# Choosing the biaxial strain in the (010) plane that gives AlGaInN3 (Cmc2_1) a wanted minimum direct gap

The question is at which biaxial strain in the (010) plane the minimum direct gap of AlGaInN3 (Cmc2_1) reaches 2.53 eV, within 0.01 eV. Calculations with HSE06@PBE in GPAW answer it. The crystal structures had been relaxed beforehand with a different method, PBEsol. The available settings are limited to 0, +0.5, +1 and +1.5 %.

The first run is at +0.5 %. It gives 2.56 eV. This value is too high. One run does not show which way to go. A second run is therefore made at +1.5 %. It gives 2.50 eV.

By a linear estimate, the target lies at about +1.00 %. We take the nearest available setting, +1 %. The result is 2.53 eV. This is within the tolerance of the target. The search stops here.